# Selecting a crystal with a set formation energy from crystals that contain tin

Goal: a formation energy of -2.333 eV/atom, within 0.100 eV/atom, among 11 crystals that contain tin. One candidate per run, calculated with MS2 in VASP 6.6.1. From earlier calculations, the candidates have the following values of volume per atom:

| candidate | structure | volume per atom (Å³) |
|---|---|---|
| Ge5Sn2C | P3m1 | 22.5 |
| SnSe | rock salt | 26.6 |
| Si3Sn4C | P3m1 | 24.5 |
| SnSiO4 | P6_3mc | 22.3 |
| Ge5Sn2Pb | P3m1 | 27.7 |
| SiGe2SnO8 | C2/m | 9.7 |
| Si3SnO8 | P3m1 | 19.3 |
| CsSnBrCl2 | P4/mmm | 36.1 |
| BaCaSn2O6 | P4/mmm | 13.5 |
| SnPbO3 | P4mm | 13.6 |
| Nb3Sn | Cu3Au type | 18.6 |

The choice is guided by earlier results for crystals that contain tin: a larger volume per atom there mostly comes with a higher formation energy.

Ge5Sn2Pb comes first and gives 0.166 eV/atom.

This is too high, so the next candidate has a smaller volume per atom: BaCaSn2O6, with 13.5 Å³. It gives -2.398 eV/atom.

The crystal therefore meets the target -2.333 eV/atom, which completes the search.